## Setting the lattice parameter c of PtSi (Pnma) through the share of Si replaced by Ge

The lattice parameter c of PtSi (Pnma) is to be brought to 6.0111 Å, within 0.0030 Å. The required share of Si replaced by Ge is found by runs with PET-OMat-S, done in UPET 0.3.1. The runs are limited to 0, 6.25, 12.5 and 25 %.

A first run at 12.5 % gives 5.9796 Å. This is too low. From one run, the direction is not known. So a second run is made at 25 %. It gives 6.0095 Å. This is within the tolerance, and the search ends.